# Searching crystals with the wurtzite structure for a target minimum direct gap

Which of 10 crystals with the wurtzite structure has a minimum direct gap of 2.33 eV, within 0.20 eV? You calculate the minimum direct gap for one candidate at a time with B3LYP in PySCF. The crystal structures were relaxed with PBEsol before these calculations. The mean atomic mass is known for all candidates and appears in the following table.

| candidate | mean atomic mass (u) |
|---|---|
| InN | 64 |
| GeC | 42 |
| AlN | 20 |
| SiGe | 50 |
| ZnO | 41 |
| CdO | 64 |
| GaSb | 96 |
| BP | 21 |
| AlSb | 74 |
| InSb | 118 |

For crystals with the wurtzite structure, previous calculations show that mean atomic mass and minimum direct gap mostly move in opposite directions. A higher mean atomic mass thus points to a smaller minimum direct gap, and we choose accordingly.

GaSb comes first, with a minimum direct gap of 0.95 eV. That is too low, so the next candidate has a lower mean atomic mass: AlSb, with 74 u. It gives 2.22 eV. The value is close enough to 2.33 eV, so this crystal is the answer.